## Finding the crystal among films with (11-20) faces with the wanted surface energy

The aim here is to find, among 13 films with (11-20) faces, one with a surface energy of 0.50 J/m² to within 0.06 J/m². Each candidate gets its own MACE-MPA-0 calculation in MACE, one after the other. From previous calculations we know the mean nearest-neighbour distance for every candidate. Here they are:

| candidate | crystal structure | film | mean nearest-neighbour distance (Å) |
|---|---|---|---|
| TeO3(11-20) | R-3c | 12.6 Å | 1.9222 |
| GaInAs2(11-20) | R3m | 6.3 Å | 2.5082 |
| SrMg2As2(11-20) | P-3m1 | 13.2 Å | 2.7542 |
| NaBiS2(11-20) | R-3m | 4.0 Å | 2.5919 |
| Sr2Au2AsP(11-20) | P-6m2 | 4.4 Å | 2.6561 |
| MoN(11-20) | P6_3/mmc | 5.7 Å | 2.0318 |
| AlIn2As2P(11-20) | P3m1 | 4.2 Å | 2.4832 |
| Al2Ni3Cu3(11-20) | R-3m | 8.1 Å | 2.4407 |
| WMo2C3(11-20) | P-6m2 | 5.8 Å | 2.0988 |
| AlGaSbAs(11-20) | P3m1 | 6.3 Å | 2.5226 |
| MgCd2Te2Se(11-20) | P3m1 | 4.5 Å | 2.6707 |
| MnBi(11-20) | NiAs type | 6.5 Å | 2.8367 |
| AlGa4P2N3(11-20) | R3m | 5.1 Å | 2.0235 |

Previous calculations on films with (11-20) faces show a pattern: where the mean nearest-neighbour distance is larger, the surface energy is mostly lower. This steers our choice.

The search opens with NaBiS2(11-20). Its surface energy is 0.27 J/m².

Since we fell short, the next candidate is GaInAs2(11-20), whose mean nearest-neighbour distance is smaller at 2.5082 Å. It comes out at 0.48 J/m².

This crystal meets the target of 0.50 J/m², which completes the search.